At which biaxial strain in the (100) plane does the mean nearest-neighbour distance of B2AsN (P-4m2) reach 1.781 Å, within 0.001 Å? I answer this question with PBEsol calculations in Quantum ESPRESSO 7.5. For this question, I am limited to -1, 0, +1 and +2 %.

I begin at 0 %, which gives 1.774 Å. My result is too low at this point. Since stretching a crystal usually moves its atoms apart, the next setting should be +2 %. It gives 1.787 Å. A straight line through the last two runs reaches the target at about +1.1 %. The nearest setting available is +1 %, which gives 1.780 Å. That meets the tolerance, and the search is complete.